Finding the pressure that gives LiLaTi2O6 (I-42m) a wanted band gap

For LiLaTi2O6 (I-42m), we search for the pressure that yields a band gap of 2.143 eV, allowing a deviation of 0.009 eV. Each trial is a calculation with PBEsol in VASP. In answering it, we can draw only on calculations at 0, 3, 6 and 9 GPa, the settings at which runs are possible.

A first calculation at 0 GPa returns 2.115 eV. The first run already used a setting at one end of the available range, and its value came out too low. Only settings on one side of it are therefore left to try, so the search moves on to 6 GPa, which gives 2.207 eV.

A linear estimate from the last two runs places the target at roughly 1.8 GPa, so the next run is at the nearest available setting, 3 GPa. It gives 2.160 eV. Between the neighbouring settings 0 GPa and 3 GPa the result passes the target of 2.143 eV, but neither of them lands within the tolerance. The search therefore stops here, with 3 GPa as the closest setting at 2.160 eV. Drawing a straight line between the two results, one would expect to hit the target at about 1.9 GPa.